We want to find the biaxial strain in the (0001) plane at which FePd (NiAs type) has a strain normal to the plane of -0.70 %, to within 0.10 %. The calculations are done with PBEsol in VASP 6.6.1. The runs can only be carried out at the following settings: -2, -1, +1 and +2 %.

We start at -2 % and obtain 1.45 %.

Known from physics: a crystal that is stretched in a plane usually gets thinner across it. With the current value too high, the search moves to +1 % and obtains -0.68 %. This lies within the tolerance around the target of -0.70 %, so the search ends after two runs.